ScInO3 (R32): setting mean nearest-neighbour distance by biaxial strain in the (0001) plane

At which biaxial strain in the (0001) plane does ScInO3 (R32) reach a mean nearest-neighbour distance of 2.070 Å, within 0.002 Å? Runs with PBE in GPAW answer this. We can compute at -4.5, -3, -1.5 and 0 %, and at no setting in between.

At 0 % the result is 2.113 Å. Current result: too high. Because stretching a crystal usually moves its atoms apart, -3 % is the setting to try next. The run gives 2.084 Å. The last two runs put the target at about -4.4 % on a straight line. The closest setting, -4.5 %, gives 2.071 Å. At -4.5 % the result, 2.071 Å, meets the target of 2.070 Å.